The question is which of 9 crystals of space group I-4m2 that contain nitrogen has a shear modulus of 65.32 GPa, within 3.00 GPa. It is answered by calculating the shear modulus of the candidates one by one, with r2SCAN in VASP 6.6.1.

Before the search is started, the known values of mean nearest-neighbour distance for the candidates are listed, taken from earlier calculations.

| candidate | mean nearest-neighbour distance (Å) |
|---|---|
| AlGa2N3 | 1.921 |
| Ga3As2N | 2.247 |
| Al4GaAs3N2 | 2.214 |
| AlIn2N3 | 2.039 |
| Al3P2N | 2.164 |
| ScAl2N3 | 1.942 |
| GaB2PN2 | 1.782 |
| In3As2N | 2.438 |
| Al3As2N | 2.214 |

For crystals of space group I-4m2 that contain nitrogen, the mean nearest-neighbour distance and the shear modulus have mostly moved in opposite directions in earlier results: a larger mean nearest-neighbour distance went with a lower shear modulus. The next candidate is chosen on this basis.

A value of 52.73 GPa is obtained for Ga3As2N, the first candidate.

The value is too low. The next candidate is therefore Al3P2N, whose mean nearest-neighbour distance of 2.164 Å is smaller, and 63.66 GPa is found for it.

This result lies within the tolerance, and the search among the crystals is stopped here after two runs.